The aim was a maximum zone-centre phonon frequency without LO shift of 457.16 cm⁻¹ for Al2GaP3 (P3m1), within 0.80 cm⁻¹, by adjusting the biaxial strain in the (0001) plane. All runs were LDA calculations in the unnamed plane-wave code. The calculations can only be run at -2.4, -1.6, -0.8 and 0 %.

A first calculation at 0 % came out at 447.56 cm⁻¹. The opening run took the setting at one limit of the range and fell short. Every remaining candidate therefore lay on one side, and -0.8 % came next, giving 451.20 cm⁻¹.

Fitting a straight line to the last two runs points to about -2.11 %. The run at -2.4 %, as close to that as the settings allow, gave 462.88 cm⁻¹. Drawing a straight line through the last two results gives about -1.62 % for the target. The closest setting I could use was -1.6 %, and there the result was 456.86 cm⁻¹. That falls within the tolerance, so no further runs were needed.